The target was a volume per atom of 16.137 Å³, within 0.200 Å³. The candidates were 10 crystals of space group Cmmm. I calculated one at a time, with r2SCAN in the unnamed code.

For guidance I used the mean atomic mass, which is known for all of them:

```
candidate   mean atomic mass (u)
PdPt3                     172.91
TiMo3                      83.93
HfWO4                      71.05
AgMo                      101.91
ScAlN2                     24.99
Ba2SrSn3O9                 57.49
Sn3PbO8                    57.61
Ga2AgAs2                   79.43
TiTa                      114.41
NaLaZr2O6                  44.03
```

For crystals of space group Cmmm, earlier results show a clear trend. A higher mean atomic mass usually means a larger volume per atom. So I picked candidates with that in mind. TiTa came first, with a result of 17.528 Å³. Too high. Next was TiMo3, with a lower mean atomic mass of 83.93 u. The result was 15.722 Å³. A straight line through the two latest results hits the target at a mean atomic mass of about 90.93 u. The best match left is AgMo, at 101.91 u, and it gave 16.151 Å³. That matches 16.137 Å³ within the tolerance. This is the one. It took three runs.